The aim is to find the thickness of a film with (11-20) faces at which GaAlAs2 (P3m1) has an ionisation energy of 5.4 eV, to within 0.1 eV. Calculations were carried out with PBEsol in VASP 6.6.1. The setting may take the values 4, 8, 12 and 16 Å and no others.

Starting at 12 Å, the calculation returns 5.2 eV. Being below the target, the first value does not by itself indicate how to proceed, so 4 Å is tried next and gives 5.7 eV. Since the target falls between the values found at 4 Å and 12 Å, 8 Å is chosen next. The result is 5.4 eV. This result is close enough to the target, within the stated tolerance, and the search ends at this point.

The following table gives all runs described above, in the order in which they were made.

| thickness (Å) | ionisation energy (eV) |
|---|---|
| 12 | 5.2 |
| 4 | 5.7 |
| 8 | 5.4 |